### Screening crystals that contain selenium by band gap

Among 10 crystals that contain selenium, I search for a band gap of 1.58 eV within 0.07 eV, using LDA (VWN) in FLEUR MaX-R8.1 for one candidate after another. The geometries used here had been relaxed with LDA in advance.

For all candidates, the mean atomic mass is known in advance:

| candidate | structure | mean atomic mass (u) |
|---|---|---|
| CaSe | rock salt | 59.5 |
| CdSe | zinc blende | 95.7 |
| MgZn2Se3 | Imm2 | 65.3 |
| Sn3PbTe2Se2 | I4/mmm | 122.1 |
| LaYBi2Se4 | P4/mmm | 120.2 |
| AlTlSe2 | I4/mcm | 97.3 |
| Mg3ZnSe4 | P3m1 | 56.8 |
| MgSe | zinc blende | 51.6 |
| Sc2ZrAs2Se2 | Pmmm | 69.8 |
| LaBi3Se4 | Pm-3m | 135.2 |

Earlier results for crystals that contain selenium show that those with a higher mean atomic mass mostly have a smaller band gap. I used this to choose among the candidates. Mg3ZnSe4 comes first, and its band gap is 1.85 eV. The result is too high. I move to a higher mean atomic mass and try MgZn2Se3 (65.3 u), which gives 1.60 eV. This crystal meets the target of 1.58 eV, which ends the search.